# The effective hole mass of crystals of four elements and a search for a set value

Among 11 crystals of four elements, we search for an effective hole mass of 1.122 mₑ, with a tolerance of 0.050 mₑ. The effective hole mass is calculated for one candidate after another, with PBEsol in Quantum ESPRESSO 7.5.

Below is the band gap of each candidate. These numbers are from earlier calculations.

| candidate | band gap (eV) |
|---|---|
| ScAl2Ga2N5 (R3m) | 2.56 |
| K3LiNb4O12 (R3m) | 2.28 |
| AlGa2In3P6 (Cm) | 0.93 |
| Ca12AsP3N4 (Pm) | 1.07 |
| Al2CdTe2Se2 (P1) | 0.41 |
| HfSi3PbO9 (P-6c2) | 3.72 |
| Mg2ZnCdTe4 (Pm) | 1.23 |
| AlGa2AsP2 (Imm2) | 1.39 |
| HfCd4SiO8 (P2/m) | 1.14 |
| KYTi2O6 (Amm2) | 2.16 |
| MgZnCdS3 (P3m1) | 1.67 |

Earlier results for crystals of four elements show a trend. Those with a larger band gap mostly have a larger effective hole mass. I used this to choose the next candidate.

For ScAl2Ga2N5, the first candidate, we get 0.696 mₑ. This is too low. So we pick a crystal with a larger band gap: HfSi3PbO9, with 3.72 eV. It gives 1.117 mₑ. This result is within the tolerance, so the search is over. This is the crystal we wanted.